Using PET-OMAD-S in UPET, we calculate the elastic constant C11 of 14 crystals of space group R-3m one at a time until one reaches 415 GPa, within 20 GPa. For reference, the table lists the mean nearest-neighbour distance of each candidate, taken from earlier calculations.

```
candidate   mean nearest-neighbour distance (Å)
AlIn4Sb4As                                2.899
BaHgO2                                    2.137
HfTi4N5                                   2.123
Sb                                        2.927
YSc3Sb4                                   2.926
TaNb4N5                                   2.178
Hf4VC5                                    2.245
Ti3SiS8                                   2.352
Zr3Hf2C5                                  2.317
Ag5Pt3                                    2.798
LiCoSe2                                   2.458
LiBiTe2                                   3.018
LiAlO2                                    1.961
Bi3Sb2Te5                                 3.148
```

Among crystals of space group R-3m, a larger mean nearest-neighbour distance has mostly gone together with a lower elastic constant C11 in earlier results. This trend, which we apply only within crystals of space group R-3m, guides our choice. The search starts with AlIn4Sb4As, for which the result is 81 GPa. Since the result is below the target, we turn to a crystal with a smaller mean nearest-neighbour distance, namely TaNb4N5 (2.178 Å). It gives 530 GPa. Taking the last two results as points on a straight line places the target at a mean nearest-neighbour distance near 2.363 Å. With 2.352 Å, Ti3SiS8 is the nearest remaining candidate. It gives 96 GPa. A straight line through the last two results puts the target at a mean nearest-neighbour distance of about 2.224 Å. Of the candidates left, Hf4VC5 comes nearest with 2.245 Å, and it gives 473 GPa. A linear estimate based on the last two results gives a mean nearest-neighbour distance of about 2.261 Å, and Zr3Hf2C5, with 2.317 Å, is closest among the remaining candidates. Its result is 417 GPa. The search is thus finished after five runs, since this crystal is the one we set out to find.